**The biaxial strain in the (0001) plane at which EuAg5 (P6/mmm) reaches a given volume per atom**

The question here is what biaxial strain in the (0001) plane brings the volume per atom of EuAg5 (P6/mmm) to 21.76 Å³, within 0.03 Å³. Runs with PET-OMat-S in UPET are used to find it. Within this data set, results can only be looked up at -1, -0.5, 0, +0.5 and +1 %.

A first run is made at 0 %. It gives 21.88 Å³.

So far the value is too high. It is known that stretching a crystal usually gives it more volume. This points to −1 % as the next setting, and the run there gives 21.62 Å³.

Drawing a straight line through the last two results puts the target near −0.46 %. The closest setting that can be used is −0.5 %, and it gives 21.75 Å³.

The result is within the tolerance, so the search stops here.